We want to find the share of P replaced by As at which AlP (R-3m) has a mean nearest-neighbour distance of 2.3732 Å, to within 0.0090 Å. The calculations use PET-OMAD-S in UPET 0.3.1. Only the settings 0, 25, 50, 75 and 100 % can actually be computed here.

Starting at 0 %, we obtain 2.3030 Å.

We started at the edge of the range and landed too low. From here the search can only go one way, so we try 25 %. This gives 2.3371 Å.

A linear estimate from the last two points puts the target near 51 %, so we run at 50 %, the closest setting, and get 2.3723 Å.

That meets the target, so we stop after three runs.